Among 8 crystals that contain arsenic, we want one whose effective hole mass comes to 0.26 mₑ, within 0.01 mₑ. The calculations use MS0 in VASP, one candidate at a time.

Here is the minimum direct gap for each candidate, as found in earlier calculations:

| candidate | structure | minimum direct gap (eV) |
|---|---|---|
| Ga3SbAsP | Imm2 | 0.56 |
| Sc2AgAsSe2 | I-4m2 | 1.95 |
| Al3SbAsP | Imm2 | 1.75 |
| In3AsP2 | Imm2 | 0.62 |
| TiIrAs | half-Heusler | 0.79 |
| Al3AsP2 | Imm2 | 2.14 |
| B3SbAsP | Imm2 | 1.05 |
| Al2AgAsSe2 | I-4m2 | 1.44 |

For crystals that contain arsenic, a larger minimum direct gap mostly goes with a larger effective hole mass, as earlier results show. That helps us decide which candidate to try.

We start with Al2AgAsSe2. Its effective hole mass comes out as 0.42 mₑ.

The value is above the target. We move to a smaller minimum direct gap and pick B3SbAsP, with 1.05 eV, which gives 0.26 mₑ.

So this is the crystal we were looking for, and the search stops here after two runs.